Progress report: share of Zn replaced by Mg and the lattice parameter a of Zn2TeSe (I-42d)

This part concerns Zn2TeSe (I-42d). Using r2SCAN calculations in the unnamed code, I search for the share of Zn replaced by Mg at which its lattice parameter a is 6.138 Å, give or take 0.020 Å. My runs are restricted to 0, 25, 50, 75 and 100 %.

My first calculation was at 100 %. The result is 6.210 Å.

Since the first value, taken at one end of the available settings, was too high, the remaining candidates all lie on a single side. Next comes 75 %, and it gives 6.134 Å.

This result lies within the tolerance, and I ended the search at this point.